This search covered 11 crystals of space group P-3m1 and sought a transverse speed of sound of 3.8 km/s, within 0.1 km/s. Each candidate was calculated individually with PET-OMat-S using UPET.

The following table lists the candidates together with their volume per atom, taken from earlier calculations.

```
candidate	volume per atom (Å³)
TiTa5C6	11.072
W3Mo5N8	10.176
SrMg2Bi2	32.887
VCrAs2	15.832
Mg3P2	19.636
FeMo2	14.412
CaMg2Bi2	30.858
Al2FeCo3	11.572
BaMg2Bi2	35.158
Cd2SnS3	22.239
CaCdO2	16.381
```

The selection relied on a trend observed earlier for crystals of space group P-3m1: where the volume per atom was larger, the transverse speed of sound was mostly lower.

The search started with CaMg2Bi2 and obtained 1.9 km/s. This result was too low, so a crystal with a smaller volume per atom was taken next: TiTa5C6, with 11.072 Å³, gave 3.8 km/s. This value fell within the tolerance, so the crystal was accepted and the search was concluded.